Matching a wanted density among crystals of the Cu3Au type

In this exercise we look among 8 crystals of the Cu3Au type for one with a density of 9.2 g/cm³, within 0.4 g/cm³. The density is calculated for one candidate at a time with r2SCAN in the unnamed plane-wave code.

We can use the mean atomic mass, which is already known for all candidates, and which the table below lists.

```
candidate  mean atomic mass (u)
CoSn3                       104
TiPt3                       158
Ti3In                        65
Pd3Os                       127
W3Se                        158
AlCu3                        54
Al3Cu                        36
La3In                       133
```

Since earlier results for crystals of the Cu3Au type show that those with a higher mean atomic mass mostly have a higher density, we let the mean atomic mass guide our choice.

1. We start with TiPt3, whose density comes out as 17.4 g/cm³.
2. Too high. A crystal with a lower mean atomic mass should bring us closer, so we try Ti3In with 65 u, which gives 6.0 g/cm³.
3. From the last two results, a linear estimate gives a mean atomic mass of roughly 91 u. Among the candidates left, CoSn3 is nearest with 104 u. The result is 8.1 g/cm³.
4. A straight line through the last two results puts the target at a mean atomic mass of about 124 u. Of the candidates left, Pd3Os is closest, at 127 u. It gives 14.5 g/cm³.

The results collected so far, read together with the rule behind the search, place the mean atomic mass of the wanted crystal between 104 u and 127 u. Since no candidate that remains untried has a mean atomic mass in that interval, the search stops here. The nearest value came from CoSn3, which gave 8.1 g/cm³.